The biaxial strain in the (001) plane at which HfSiC2 (P-4m2) reaches a target mean nearest-neighbour distance

The aim is to find the biaxial strain in the (001) plane at which the mean nearest-neighbour distance of HfSiC2 (P-4m2) reaches 2.008 Å, to within 0.002 Å. This is determined from calculations with r2SCAN in GPAW. Runs can be carried out at -2, -1, 0, +1 and +2 %, and nowhere in between.

A first run at −2 % yields 1.982 Å. At this stage the result is too low. It is known that stretching a crystal usually moves its atoms apart, so the search moved to −1 %, which gave 1.991 Å. A straight line through the last two runs reaches the target at about +0.9 %. The nearest available setting is +1 %, which gives 2.008 Å. This meets the target within the tolerance, so the search is complete after three runs.

The runs discussed, in the order in which they were done:

| strain (%) | mean nearest-neighbour distance (Å) |
|---|---|
| −2 | 1.982 |
| −1 | 1.991 |
| 1 | 2.008 |